Among 13 crystals of space group Pm, one with an effective hole mass of 0.553 mₑ, within 0.050 mₑ, is sought. Candidates are calculated one at a time with PBE in GPAW 26.7.0. All structures used here had previously been relaxed with PBEsol. Earlier calculations give the band gap of each candidate, as listed in the table below.

| candidate | band gap (eV) |
|---|---|
| Al3Ga3Sb2As2P2 | 0.710 |
| ZrSi5N8 | 2.669 |
| AlGaIn2SeS3 | 1.220 |
| MgScGaSnN4 | 1.302 |
| Zn3CdO4 | 0.350 |
| CdGeH2O4 | 1.425 |
| ZnAl2SiN4 | 2.466 |
| ZrSi2GeO8 | 1.619 |
| MgMnCd2S4 | 0.975 |
| Cd2SeS | 0.810 |
| AlGaIn2P4 | 1.040 |
| ZnAl2GeN4 | 1.570 |
| Mg3HgSe4 | 1.316 |

Among crystals of space group Pm, a larger band gap has mostly come with a larger effective hole mass in earlier results, which guides the selection.

The first candidate is Al3Ga3Sb2As2P2, with an effective hole mass of 0.190 mₑ. The result is too low, which points to a larger band gap. The next candidate is therefore AlGaIn2SeS3, with a band gap of 1.220 eV, and it gives 0.519 mₑ. The crystal sought is thus found, its value meeting the target of 0.553 mₑ within the tolerance.